I searched 11 crystals of four elements for a minimum direct gap of 1.716 eV, allowing 0.200 eV either way, calculating one candidate at a time with PBE in CP2K.

For reference, this table shows the formation energy of each candidate from earlier calculations.

| candidate | formation energy (eV/atom) |
|---|---|
| AlB3P2N2 (P3m1) | -0.4795 |
| LuSc2AlO6 (R3) | -3.3447 |
| Sc2GaInSe6 (R3) | -0.9959 |
| Ge3SnSe2S2 (Imm2) | -0.2702 |
| CsInPb2F6 (R3) | -2.2852 |
| YSc3InN5 (Cm) | -1.4439 |
| LaZrTaO6 (P312) | -3.2915 |
| NaPSeS (R3m) | -0.3807 |
| LaSc2BiO6 (P4/mmm) | -2.6511 |
| ScGaBN3 (P-3m1) | -0.2652 |
| Sr2HfTiO6 (Pmm2) | -3.2652 |

For crystals of four elements, the earlier data suggest a pattern: the formation energy and the minimum direct gap mostly move in opposite directions. So when I needed a smaller minimum direct gap, I looked at candidates with a higher formation energy.

The first candidate was Sc2GaInSe6. Its minimum direct gap came out as 0.432 eV.

Too low. I picked LaSc2BiO6 next, with a lower formation energy of -2.6511 eV/atom, and obtained 1.771 eV.

With this result within the tolerance, the search is over after two runs, and this is the crystal I was after.